Crystals of two elements screened for a target elastic constant C11

There are 9 crystals of two elements to choose from. The aim is an elastic constant C11 of 76 GPa, within 2 GPa. Candidates are calculated one after the other with RPBE+D3 in GPAW 26.7.0.

The volume per atom of each candidate is known from earlier calculations. The values are listed below.

```
candidate    structure  volume per atom (Å³)
GaAs          wurtzite                  23.6
AlAs          wurtzite                  23.2
GaN        zinc blende                  12.1
GaP        zinc blende                  21.1
CdTe          wurtzite                  35.3
AlAs       zinc blende                  23.2
InP           wurtzite                  26.1
GaSb       zinc blende                  29.6
AlSb       zinc blende                  29.6
```

Earlier results for crystals of two elements show a pattern. Those with a larger volume per atom mostly have a lower elastic constant C11. This guides the choice of candidates.

We begin with AlAs (zinc blende). The result is 107 GPa. The value is too high. A larger volume per atom is called for, so InP comes next (26.1 Å³). The result is 104 GPa. The result lies above the target. We therefore turn to a crystal with a larger volume per atom: GaSb, at 29.6 Å³. Its value is 76 GPa. The search is complete after three runs. This is the crystal sought.